The question is at which biaxial strain in the (001) plane the density of Ca2ZnN2 (I4/mmm) reaches 3.528 g/cm³, within 0.007 g/cm³. I answer it with PBE calculations in GPAW. My calculations are restricted to the settings 0, +0.8, +1.6 and +2.4 %, so I cannot evaluate any value in between.

The first run, at +1.6 %, gives 3.441 g/cm³. The last run left the value too low. Given that stretching a crystal usually lowers its density, the next setting should be +0.8 %. With it I get 3.486 g/cm³. The linear estimate from the last two runs is about +0.05 %. The closest setting is 0 %. It gives 3.531 g/cm³. With this the target is met, and I close the search after three runs.